Tuning the minimum optical phonon frequency of ZrO2 (fluorite) through the pressure

Which pressure brings the minimum optical phonon frequency of ZrO2 (fluorite) to 229.1 cm⁻¹, give or take 1.0 cm⁻¹? The answer comes from PBE calculations in Quantum ESPRESSO. No values are stored for settings other than 0, 1.5, 3 and 6 GPa.

The first run, at 0 GPa, gives 221.3 cm⁻¹.

Starting from an end of the range produced a value that was too low, so all remaining candidates lie on one side. Next in line is 1.5 GPa, with a result of 228.5 cm⁻¹. This is within the tolerance, so the search ends here.